This entry searches 10 crystals that contain zirconium for a band gap of 1.012 eV. A deviation of 0.100 eV is accepted. Each candidate is calculated in turn with PBE in GPAW. The table below lists one value per candidate. That value is the formation energy, taken from earlier calculations.

| candidate | structure | formation energy (eV/atom) |
|---|---|---|
| ZrHfNb2N4 | Pmc2_1 | -1.384 |
| ZrRu | CsCl type | -0.653 |
| ZrGe2SnO6 | P4/mmm | -1.539 |
| ZrAu4S4 | I-42m | -0.326 |
| SrZrFe2O6 | R32 | -2.093 |
| ZrGeO4 | P2_1/m | -2.433 |
| BaZrAl2O6 | R32 | -2.821 |
| ZrSi2O6 | C2 | -2.880 |
| Zr2HfTiN4 | C2 | -1.636 |
| Zr2NbN3 | P-6m2 | -1.282 |

This search draws on earlier results for crystals that contain zirconium. In those, the band gap was mostly smaller when the formation energy was higher. The next candidate is chosen accordingly.

The first candidate is BaZrAl2O6. Its band gap comes out as 3.048 eV. The value is too high. The search moves to a higher formation energy. For SrZrFe2O6, with -2.093 eV/atom, the result is 0.975 eV. This crystal meets the target of 1.012 eV. The search ends here.